For Cd (hcp), the density depends on the share of Cd replaced by Mg. We look for the setting that gives 6.4 g/cm³, within 0.5 g/cm³, using PBEsol in VASP. Not every setting can be computed. The runs are limited to 0, 16.7, 50, 83.3 and 100 %.

At 16.7 %, the starting point, the value comes out as 7.9 g/cm³.

The result is too high, but one point alone does not show the direction. A second run at 50 % gives 5.5 g/cm³.

No setting gives a result within the tolerance. The target, 6.4 g/cm³, lies between the results for the neighbours 16.7 % and 50 %. The closer of these is 50 %, at 5.5 g/cm³. If we interpolate linearly, the target would be reached at about 38 %.